This entry follows a search through 12 crystals of space group I4/mmm for a formation energy of -0.4162 eV/atom, within 0.0800 eV/atom. Each candidate is calculated in turn with PBEsol, using VASP. The mean atomic mass is already known for every candidate and is listed below.

| candidate | mean atomic mass (u) |
|---|---|
| Mg3SeS2 | 36.00 |
| NbPd3 | 103.04 |
| Na3BrCl2 | 36.63 |
| Na2PtH4 | 35.01 |
| Li3PO4 | 14.47 |
| Ca2ZnCl2O2 | 35.49 |
| K6SeS2 | 41.96 |
| Cs5Sr2Sb3 | 120.51 |
| Al3Au | 69.48 |
| ZrTiNb2O8 | 37.74 |
| Mn4Pt5 | 132.79 |
| Ti4TaC5 | 43.25 |

For crystals of space group I4/mmm, earlier results point to a rule: a higher mean atomic mass usually means a higher formation energy. That guides the choice of candidates. Starting with Mg3SeS2, we get -1.4007 eV/atom. Too low. We move to a higher mean atomic mass and try NbPd3 (103.04 u), which gives -0.4665 eV/atom. This crystal is the one we were after, and the search ends.